# Adjusting the volume per atom of SiGe (P-6m2) by varying the share of Ge replaced by Sn

The task is to find the share of Ge replaced by Sn at which SiGe (P-6m2) has a volume per atom of 26.9 Å³, allowing a deviation of 0.3 Å³. To do so, we perform calculations with r2SCAN in the unnamed code. It should be kept in mind that runs are possible at 0, 16.7, 50, 83.3 and 100 % and at no other settings.

We begin at 16.7 % and obtain 22.2 Å³.

We are below the target, and from one result we cannot yet tell the direction. We therefore calculate at 50 % as well, with the result 24.1 Å³.

The last two runs define a straight line, which crosses the target at approximately 99 %. At the nearest available setting, 100 %, we obtain 27.1 Å³.

With this result the target is met within the tolerance. In total the search required three runs.